Which share of Si replaced by C gives Si (diamond) the wanted density

This entry tracks a search over share of Si replaced by C for Si (diamond). The target is a density of 2.43 g/cm³ within 0.04 g/cm³, and each run uses PBEsol in GPAW. Of all possible settings, only 0, 12.5, 50, 75 and 100 % can be used in a run.

A first run is made at 50 % and gives 3.20 g/cm³. Above target so far. To find out which way to go, the next run is at 12.5 % and gives 2.51 g/cm³.

Still short of the target, though the direction was right. Next is 0 %, with 2.32 g/cm³. Outcome: nothing within tolerance. Results for the neighbouring settings 0 % and 12.5 % lie on either side of 2.43 g/cm³. 12.5 % comes closest with 2.51 g/cm³, and a straight line between the two reaches the target at about 7 %.